Calculations with revPBE in the unnamed plane-wave code determine the volume per atom at which Ta (bcc) has a pressure of -6 GPa, to within 2 GPa. The available settings are limited to 17.066, 17.808, 18.01, 18.55, 19.292, 20.034 and 20.776 Å³.

Starting at 17.808 Å³, the calculation gives 8 GPa. Current result: too high. Because a smaller volume means a higher pressure, the search moves to 18.55 Å³. Result: 0 GPa.

The last two runs, joined by a straight line, put the target near 19.11 Å³. The run at 19.292 Å³, the closest setting available, gives -7 GPa. The target was -6 GPa. This result is within tolerance, and the search stops here.

Runs, in order of execution:

| volume per atom (Å³) | pressure (GPa) |
|---|---|
| 17.808 | 8 |
| 18.55 | 0 |
| 19.292 | -7 |